Finding the strain along a shortest lattice vector under uniaxial stress that gives WMoSe2S2 (single layer) the wanted band gap

The target is a band gap of 1.44 eV for WMoSe2S2 (single layer), within 0.01 eV, and the setting to be found is the strain along a shortest lattice vector under uniaxial stress. All runs use PBE in VASP. Runs are possible at 0, +0.8, +1.6 and +3.2 % and at no other setting.

A first run at 0 % gives 1.48 eV.
The starting setting sat at the edge of what is available, and the value it produced is too high. That leaves only settings on one side. Running +1.6 % next gives 1.44 eV.
This is within the tolerance, so the search ends here after two runs.